### Screening crystals that contain titanium by formation energy

The question is which of 11 crystals that contain titanium has a formation energy of -0.4626 eV/atom, to within 0.1000 eV/atom. The formation energy is calculated for one candidate at a time with the unnamed plane-wave code at the PBEsol level. For each candidate the volume per atom has been computed before, and the results are set out here.

| candidate | volume per atom (Å³) |
|---|---|
| Ba3ZrTi2O9 (Amm2) | 13.2 |
| Ti2SnPb3O9 (Cmmm) | 12.6 |
| Zr3TiRe8 (P3m1) | 16.8 |
| Ti3W5 (Im-3m) | 15.5 |
| Ti3N2 (R-3m) | 10.9 |
| Zr4TiO10 (R-3m) | 10.5 |
| ZrTiGe (Cmcm) | 17.9 |
| ZrTiSi (Cmcm) | 17.3 |
| TiNb2VSe8 (Cm) | 24.3 |
| TiAl2 (P-3m1) | 16.3 |
| TiMoSi2Ge2 (F222) | 14.3 |

In earlier results for crystals that contain titanium, the volumes per atom and formation energies have mostly risen together, a larger volume per atom usually meaning a higher formation energy. The selection follows this pattern.

The calculation for TiAl2, the first candidate, yields -0.1527 eV/atom. The next candidate, TiMoSi2Ge2, has a smaller volume per atom, namely 14.3 Å³, since the last result was too high. Its value is -0.4613 eV/atom. As the value lies within the tolerance of the target, this crystal is the one sought, found after two runs.